Searching among crystals that contain tin for a crystal with a set density

I search 10 crystals that contain tin for a density of 5.297 g/cm³, within 0.090 g/cm³, calculating each candidate in turn with PBE in VASP 6.6.1. The mean atomic mass of all candidates is known beforehand. It is given in the following table.

```
candidate          mean atomic mass (u)
Hf2SnTe2 (I4/mmm)                146.18
Ti2SnTe3 (P-4m2)                  99.54
Sn3PbS4 (P1)                      86.45
SnF2 (P2_12_12_1)                 52.24
AlSn4 (P-43m)                    100.36
Sn2C (I4/mcm)                     83.14
Sn4Se3 (P4/nmm)                  101.68
Si3Sn4 (R-3m)                     79.87
SnC4 (F-43m)                      33.35
Ge3Sn2 (P6_3/mmc)                 91.06
```

Among crystals that contain tin, a higher mean atomic mass has mostly gone with a higher density in earlier results, and this guides my choice. The first candidate is Ge3Sn2, with a density of 6.076 g/cm³. That is too high, so I take a crystal with a lower mean atomic mass next: Si3Sn4, whose mean atomic mass is 79.87 u. It gives 5.269 g/cm³. This crystal meets the target, and I end the search.